At which pressure does the Fermi velocity of Mo (bcc) reach 8.252 ×10⁵ m/s, within 0.010 ×10⁵ m/s? LDA calculations in Elk answer this. Structures were relaxed beforehand with PBEsol. The available settings are 0, 2, 4, 6 and 8 GPa, and no others.

At 0 GPa, the first result is 8.049 ×10⁵ m/s. The first run used an end setting of the range and its result was too low, so only settings on one side remain. The next is 4 GPa, which gives 8.155 ×10⁵ m/s. A linear estimate based on the last two runs gives about 7.7 GPa. The closest setting available is 8 GPa, with 8.256 ×10⁵ m/s. That meets the target 8.252 ×10⁵ m/s within the tolerance. Search complete after three runs.